# Finding the biaxial strain in the (010) plane that gives ZnCdO2 (Cm) the wanted in-plane stress

This search concerns ZnCdO2 (Cm). We want the biaxial strain in the (010) plane at which its in-plane stress is -1.1 GPa, within 0.3 GPa. All runs use PBE in GPAW 26.7.0. The available settings are -2, -1, +1 and +2 %. No other values can be used.

First we calculate at -2 %. This gives -2.5 GPa. The value so far is too low. Since more stretching needs more tensile stress, we move to +1 %. It gives 1.4 GPa. A straight line through the last two points crosses the target near -0.9 %. The closest setting we can run is -1 %. It gives -1.3 GPa. The result is within the tolerance. The search is done.